We looked for a Fermi velocity of 3.54 ×10⁵ m/s, within 0.20 ×10⁵ m/s, among 14 crystals that contain manganese. One candidate at a time was calculated with r2SCAN in VASP 6.6.1.

For each candidate, the volume per atom has been calculated previously. The values are collected below.

| candidate | volume per atom (Å³) |
|---|---|
| MnP (NiAs type) | 14.019 |
| MnCrTe2 (P4/mmm) | 24.364 |
| MnNi2Sn (Heusler) | 13.642 |
| MnIn2 (P4/mmm) | 22.753 |
| MnCoNiPd (Pmm2) | 12.876 |
| MnInCo2 (Heusler) | 13.539 |
| MnCo2Sb (Heusler) | 13.324 |
| MnNiRhGe (F-43m) | 13.067 |
| MnFe (WC type) | 10.120 |
| Mn2CoNi (P4/mmm) | 11.996 |
| MnGaPt2 (Heusler) | 14.799 |
| MnFe2 (CdI2 type) | 10.103 |
| MnAu2Sn (Heusler) | 18.674 |
| MnAl2 (fluorite) | 17.596 |

Earlier results for crystals that contain manganese show that those with a larger volume per atom mostly have a higher Fermi velocity. This trend guides the choice of candidates. For the first candidate, MnAl2, the Fermi velocity came out as 7.47 ×10⁵ m/s. Since the value was above the target, we chose a crystal with a smaller volume per atom. The choice was MnFe2, at 10.103 Å³, which gave 2.97 ×10⁵ m/s. Drawing a straight line through the last two results gives a volume per atom of about 11.052 Å³ for the target. We chose MnFe, at 10.120 Å³, and obtained 3.52 ×10⁵ m/s. It is therefore the crystal that was looked for. The search required three runs.